I wanted to find out which of 9 crystals that contain cadmium had a formation energy of -0.52 eV/atom, within 0.02 eV/atom. The candidates were calculated one at a time with PET-OMAD-S+D3(BJ) in UPET.

For each candidate, the mean nearest-neighbour distance was known from earlier calculations. The values were as follows.

<table>
<tr><th>candidate</th><th>mean nearest-neighbour distance (Å)</th></tr>
<tr><td>ZnCdSeS (R3m)</td><td>2.3758</td></tr>
<tr><td>Mg2Cd3Hg3S8 (P222)</td><td>2.4537</td></tr>
<tr><td>ZnCd3Se4 (P2_1)</td><td>2.5085</td></tr>
<tr><td>Cd5Te3Se2 (I-4m2)</td><td>2.6837</td></tr>
<tr><td>Mg2Cd3Hg3Se8 (P222)</td><td>2.5697</td></tr>
<tr><td>Cd3Te2S (Imm2)</td><td>2.5927</td></tr>
<tr><td>MgCdHgS3 (P3m1)</td><td>2.4628</td></tr>
<tr><td>Mg2CdCl6 (C2/m)</td><td>2.4949</td></tr>
<tr><td>MgZnCd2S4 (Cm)</td><td>2.3822</td></tr>
</table>

Earlier results showed a trend for crystals that contain cadmium: those with a larger mean nearest-neighbour distance mostly had a higher formation energy. This guided which candidate was tried.

The first calculation was for Mg2CdCl6, and the result was -1.73 eV/atom.

The value was too low. The next candidate therefore had a larger mean nearest-neighbour distance: Cd5Te3Se2, with 2.6837 Å, which gave -0.34 eV/atom.

Because the result was too high, the search turned to a smaller mean nearest-neighbour distance. Cd3Te2S, with a mean nearest-neighbour distance of 2.5927 Å, gave -0.39 eV/atom.

To bring the value down, a candidate with a smaller mean nearest-neighbour distance was needed. The choice was Mg2Cd3Hg3Se8, at 2.5697 Å, and its result was -0.51 eV/atom.

The search finished with Mg2Cd3Hg3Se8, whose result of -0.51 eV/atom met the target after four runs.